The biaxial strain in the (11-20) plane is sought at which InFeO3 (R3c) has a density of 6.287 g/cm³ (tolerance 0.010 g/cm³). Runs are done with r2SCAN in VASP 6.6.1. The search is confined to -1, 0, +1 and +2 %, since runs are possible at these settings only.

At 0 %, the first calculation yields 6.330 g/cm³. Status: the value is too high. It is known that stretching a crystal usually lowers its density. Setting +1 % lies on the side this indicates, and its result is 6.258 g/cm³. Between 0 % and +1 % there is no further setting to try, and the target of 6.287 g/cm³ sits between their results without either being close enough. The nearest value is 6.258 g/cm³, from +1 %. Interpolation between the two points puts the target at about +0.6 %.